Matching a required bulk modulus among crystals that contain hafnium

The search covers 10 crystals that contain hafnium for a bulk modulus of 173.67 GPa ± 6.00 GPa. Each candidate is calculated separately with PET-OMat-S in UPET 0.3.1.

Earlier calculations provide the following formation energies for the candidates.

| candidate | structure | formation energy (eV/atom) |
|---|---|---|
| Hf2TaNb2CN4 | Cm | -1.2255 |
| Hf2TaC3 | Immm | -0.9260 |
| Hf2CrN3 | I4/mmm | -1.3680 |
| Hf2VNiSi4 | Pm | -0.4131 |
| HfSi3Ge2C2 | Pm | 0.0066 |
| Hf2MoC3 | P6_3mc | -0.1395 |
| HfTiPb2N4 | Cm | -0.6983 |
| Hf2W3Si10 | C2/m | -0.2887 |
| ZrHf3Ti4Si8 | Pm | -0.7926 |
| Hf3RuN2 | Cc | -0.9974 |

Earlier results for crystals that contain hafnium show that those with a higher formation energy mostly have a lower bulk modulus. This guides the choice of the next candidate.

Hf3RuN2 is calculated first and gives 188.91 GPa. The value is too high. Hf2TaC3, whose formation energy is higher at -0.9260 eV/atom, gives 257.14 GPa. Hf2TaC3 does not follow the rule of thumb. Its result moved away from the target, so formation energy alone does not decide. To bring the value down, Hf2W3Si10 (formation energy -0.2887 eV/atom, so higher) is tried: 171.70 GPa. The target is met within the tolerance, and this crystal ends the search.